### Strain along [001] under uniaxial stress and the uniaxial stress of Ti3NbSi2Ge2 (Pmmm)

The aim was to find the strain along [001] under uniaxial stress at which the uniaxial stress of Ti3NbSi2Ge2 (Pmmm) reached 1.3 GPa, within 0.3 GPa. Each run was an r2SCAN calculation in GPAW. Runs were possible only at -2, -1, +1 and +2 %.

The first calculation was done at −1 % and gave −1.5 GPa. The value so far was too low. Since more stretching needs more tensile stress, the next run used +1 %, which gave 1.4 GPa. Since this lay within the tolerance, the search was complete.